We wish to determine the strain along [100] under uniaxial stress for which AlInAsP (Pmm2) has a minimum direct gap of 2.261 eV, allowing a tolerance of 0.005 eV. Each trial is a calculation with PBE0@PBE, carried out in GPAW. It should be mentioned that the crystal structures had been relaxed with PBE before these values were calculated. The search is restricted to the settings at which runs can be performed, namely -2, -1, 0, +1 and +2 %.

We begin at -1 %, which yields 2.205 eV. The value falls short of the target, but one run does not tell us which way to proceed. We therefore try 0 %, which gives 2.238 eV. From a linear estimate based on the last two runs, the target should be reached at about +0.7 %. The run at +1 %, the nearest possible setting, gives 2.260 eV. This agrees with the target within the tolerance, and the search concludes.

All of the runs described so far are summarised below in the order of their execution.

| strain (%) | minimum direct gap (eV) |
|---|---|
| -1 | 2.205 |
| 0 | 2.238 |
| 1 | 2.260 |